**Finding the pressure at which InP (zinc blende) reaches a target Poisson's ratio**

We wanted to find the pressure at which the Poisson's ratio of InP (zinc blende) came to 0.3557, within 0.0040, and answered this with PET-OMAD-S calculations in UPET. The available settings were 0, 2, 4 and 6 GPa, and no calculations were made between or beyond them.

The first run, at 0 GPa, gave 0.2863. With the first run at the end of the available range and its result too low, every remaining candidate lay on one side. We took 2 GPa next and obtained 0.3181.

From the last two runs, a linear estimate put the target at about 4.4 GPa. The nearest setting we could use was 4 GPa. It gave 0.3405. A straight line through the last two runs reached the target at about 5.4 GPa. The nearest available setting was 6 GPa, which gave 0.3565. The value was within the tolerance of the target, which ended the search.

Each of the runs above appears in the table below, listed in the order of calculation.

```
pressure (GPa)  Poisson's ratio
0                        0.2863
2                        0.3181
4                        0.3405
6                        0.3565
```